At which pressure does the mean nearest-neighbour distance of Zr2Pb2N3F3 (Pmmm) come to 2.2532 Å, within 0.0040 Å? Calculations with PBE in VASP answer this. Only the settings 0, 5, 10 and 15 GPa can be used for the calculations.

We start at 0 GPa, which gives 2.2835 Å. With the result too high, the choice of the next setting follows from the fact that pressure usually brings the atoms closer together. Running 5 GPa gives 2.2550 Å. This is within the tolerance, so the search ends here after two runs.